Searching crystals that contain indium for a given minimum direct gap

Among 8 crystals that contain indium we look for a crystal whose minimum direct gap is 1.32 eV to within 0.03 eV. Each candidate is calculated separately with PBE, using Elk. The structures were not relaxed with the method used here but were obtained earlier with r2SCAN. The mean atomic mass of each candidate is already known and listed below.

```
candidate,structure,mean atomic mass (u)
AlIn2Sb3,Imm2,103.65
AlIn2P3,Imm2,58.26
InAgO2,R-3m,63.67
AlIn3P4,P-43m,61.92
InP,wurtzite,72.90
InP,zinc blende,72.90
Na3InF6,Fm-3m,29.78
In2ICl,P4/mmm,98.00
```

For crystals that contain indium, earlier results suggest that a higher mean atomic mass usually comes with a smaller minimum direct gap, so the choice follows that trend. The search begins with InP (zinc blende), and the result is 0.59 eV. This is too low, so a crystal with a lower mean atomic mass is taken next: AlIn3P4, with 61.92 u. It gives 1.20 eV. The last two points, taken on a straight line, give about 59.76 u as the mean atomic mass for the target. The nearest remaining crystal is AlIn2P3, at 58.26 u, and it yields 1.31 eV. Its result lies within the tolerance, so this is the crystal that was looked for.